**Screening crystals that contain gold by mean nearest-neighbour distance**

The aim is to find, among 10 crystals that contain gold, one with a mean nearest-neighbour distance of 2.75 Å to within 0.01 Å. Each candidate was calculated in turn with PBE+D3 in VASP. Each candidate's mean atomic mass, already known, is given below.

\begin{tabular}{lr}
\hline
candidate & mean atomic mass (u) \\
\hline
Zn2CuAu (Heusler) & 97.82 \\
Au2Bi (P6\_3/mmc) & 200.97 \\
In2Au (antifluorite) & 142.20 \\
CaAuBi (half-Heusler) & 148.68 \\
Li2Mg3Au (P-3m1) & 47.29 \\
InAu (P4/mmm) & 155.89 \\
Au4NF (P-43m) & 136.81 \\
ZnAu (CsCl type) & 131.18 \\
InAu (CsCl type) & 155.89 \\
InAu (Cmmm) & 155.89 \\
\hline
\end{tabular}

Among earlier results for crystals that contain gold, those with a higher mean atomic mass mostly have a larger mean nearest-neighbour distance, which guides the choice here. First up is In2Au: its mean nearest-neighbour distance comes out at 2.86 Å. That is too high, so next is a crystal with a lower mean atomic mass: ZnAu, at 131.18 u. It gives 2.74 Å. This crystal matches the target of 2.75 Å, and the search stops.